The task is to determine the biaxial strain in the (001) plane that brings the strain normal to the plane of TiPtSn (half-Heusler) to -1.45 %, allowing a deviation of 0.30 %. Each run is a PBEsol calculation in VASP. Consider only -3, -1.5, +1.5 and +3 %, since runs at any other setting are not possible here.

At -1.5 %, the calculation yields 1.71 %. With the value too high, the next setting is chosen on the side indicated by the fact that a crystal that is stretched in a plane usually gets thinner across it. This is +1.5 %, and the result is -1.57 %. Since this agrees with the target -1.45 % within the tolerance, the search stops here.